# SiSe2 (Ibam): setting the formation energy by share of Se replaced by S

Calculations in CP2K 2026.2 with LDA are used here. They should find the share of Se replaced by S at which SiSe2 (Ibam) reaches a formation energy of -0.64 eV/atom, within 0.02 eV/atom. Only a limited set of settings is available. It consists of 0, 25, 50, 75 and 100 %.

The first run, at 0 %, gives -0.35 eV/atom. The first run used the setting at one end of the range. Its result was too high. Only settings on one side remain, so 50 % comes next. It gives -0.54 eV/atom.

By a straight line through the last two points, the target lies at about 76 %. The run at 75 %, the nearest setting, gives -0.64 eV/atom. Close enough. The target of -0.64 eV/atom is reached, and the search ends after three runs.